The search covers 12 crystals of space group I-4, with the aim of finding a band gap of 4.5 eV (tolerance 0.1 eV). Candidates were calculated one after another with PBEsol in GPAW. The candidates and their mean nearest-neighbour distances, as obtained in earlier calculations, are as follows.

| candidate | mean nearest-neighbour distance (Å) |
|---|---|
| CrAgMoBiO8 | 1.84 |
| ZnAu2SnS4 | 2.38 |
| Ag2HgGeS4 | 2.35 |
| AlCuGeSe4 | 2.40 |
| CdCu2SnSe4 | 2.45 |
| GaInHgTe4 | 2.69 |
| Cd2SiGeP4 | 2.34 |
| VZn2BAs4 | 2.21 |
| Si4PbC5 | 1.92 |
| HfTiGe2O8 | 1.84 |
| CaMgW2Se8 | 2.41 |
| AlAsO4 | 1.71 |

The choice of candidates relied on earlier results for crystals of space group I-4, in which the band gap is mostly smaller where the mean nearest-neighbour distance is larger. For VZn2BAs4, the first candidate, the calculated band gap is 0.0 eV. Since the value falls short of the target, AlAsO4 was taken next because of its smaller mean nearest-neighbour distance of 1.71 Å. The result is 4.4 eV. This crystal meets the criterion, and the search stops here.